For TiN (rock salt), which thickness of a film with (001) faces gives a mean nearest-neighbour distance of 2.050 Å within 0.001 Å? Calculations with PBE in Quantum ESPRESSO 7.5 answer this. The run grid is fixed at 4.3, 8.5, 12.8 and 17 Å. Points between these settings cannot be run.

We begin at 8.5 Å and get 2.052 Å. Above target. We try 12.8 Å to learn which way to move. It gives 2.076 Å. The result moved away from the target. Next run is on the opposite side: 4.3 Å. It gives 2.050 Å. The target was 2.050 Å. This result is within the tolerance, so the search stops.